**Selection from crystals that contain iodine on the basis of mean nearest-neighbour distance**

Which of 13 crystals that contain iodine has a mean nearest-neighbour distance of 3.4685 Å, within 0.0500 Å? Candidates are calculated one by one, using SevenNet-l3i5 in SevenNet 0.13.0.

Each candidate's mean atomic mass is known in advance, as shown here.

| candidate | structure | mean atomic mass (u) |
|---|---|---|
| Ca6As2I2Br3Cl | P-4m2 | 65.66 |
| Cu2H3IO3 | R-3m | 33.89 |
| Mg2PI | R3m | 51.62 |
| Ca4TeCI2 | C2/m | 69.22 |
| Gd2I2NCl | P-4m2 | 102.96 |
| Cs2HfI3Br3 | R3m | 118.30 |
| RbNiI3 | P6_3/mmc | 104.97 |
| AlGaI6O18 | P3 | 44.08 |
| K2Na2I2O | I4/mmm | 56.28 |
| CsPbI3 | cubic perovskite | 144.16 |
| AgIO4 | I-42m | 49.79 |
| SrHfI2 | P-3m1 | 129.98 |
| RbIO3 | R3m | 52.07 |

For crystals that contain iodine, previous results indicate that the mean nearest-neighbour distance is mostly larger where the mean atomic mass is higher. The choice of the next candidate follows this trend. Ca6As2I2Br3Cl was calculated first and gives 2.9729 Å. This is below the target, so a crystal with a higher mean atomic mass was chosen next: Gd2I2NCl, whose mean atomic mass is 102.96 u. It gives 2.8932 Å. The result for Gd2I2NCl does not follow the trend with mean atomic mass, so the mean atomic mass is clearly not all that counts. Next comes CsPbI3, chosen for its higher mean atomic mass of 144.16 u because the last result was too low, and it yields 3.4556 Å. That matches the target of 3.4685 Å, so this is the crystal being looked for.